### Determination of the biaxial strain in the (001) plane that gives GaAs (zinc blende) a prescribed volume per atom

This entry determines the biaxial strain in the (001) plane at which GaAs (zinc blende) attains a volume per atom of 24.41 Å³, within a tolerance of 0.05 Å³. The calculations use GFN1-xTB and were run in tblite. The available settings are restricted to 0, +1.5, +3 and +4.5 %, and no intermediate values can be computed.

The initial run is made at 0 %. It gives 24.09 Å³. At this stage the result is too low. It is known that stretching a crystal usually gives it more volume, and the search therefore moves to +3 %, where the value is 24.74 Å³.

Drawing a straight line through the two most recent results, one expects the target at roughly +1.5 %. At +1.5 %, the nearest setting to this, the value is 24.42 Å³. It agrees with the target of 24.41 Å³ within the tolerance, which concludes the search.

For reference, every run is collected below in the order of execution.

```
strain (%)  volume per atom (Å³)
0                          24.09
3                          24.74
1.5                        24.42
```